A search of crystals of three elements for a chosen formation energy

Which of 13 crystals of three elements comes to a formation energy of -0.58 eV/atom, give or take 0.10 eV/atom? To find out, PBE calculations in Quantum ESPRESSO are run for one candidate at a time. The following table gives, for each candidate, the mean nearest-neighbour distance obtained in earlier calculations.

| candidate | mean nearest-neighbour distance (Å) |
|---|---|
| AlPO4 (P6_3mc) | 1.57 |
| Hf2TiO6 (Immm) | 2.14 |
| CoNi2Si6 (I4/mmm) | 2.32 |
| MnCrSe2 (Imm2) | 2.63 |
| Zn4Sb2S (P4/mmm) | 2.71 |
| MnAgAs (P4/nmm) | 2.56 |
| Hf2CN (C2/m) | 2.27 |
| TiTaIr4 (F-43m) | 2.72 |
| Sn2Bi2O7 (Fd-3m) | 2.16 |
| ZrNiSi2 (Pmn2_1) | 2.47 |
| Sr3CdF8 (Pm-3m) | 2.46 |
| Be2TeS (P-4m2) | 2.24 |
| Mn4ZnO8 (C2/m) | 1.94 |

Earlier results for crystals of three elements point to a tendency for the formation energy to be higher when the mean nearest-neighbour distance is larger, and the search makes use of this.

Starting with Zn4Sb2S, the calculation gives 0.10 eV/atom.

To bring the result down, a crystal with a smaller mean nearest-neighbour distance is needed, and MnAgAs, with a mean nearest-neighbour distance of 2.56 Å, gives 0.06 eV/atom.

The value is too high, which points to a smaller mean nearest-neighbour distance. The next choice, CoNi2Si6 at 2.32 Å, yields -0.41 eV/atom.

A straight line through the last two results puts the target at a mean nearest-neighbour distance of about 2.23 Å. Of the candidates left, Be2TeS comes nearest, at 2.24 Å, and gives -0.62 eV/atom.

The value is close enough to the target of -0.58 eV/atom, so the search ends with this crystal.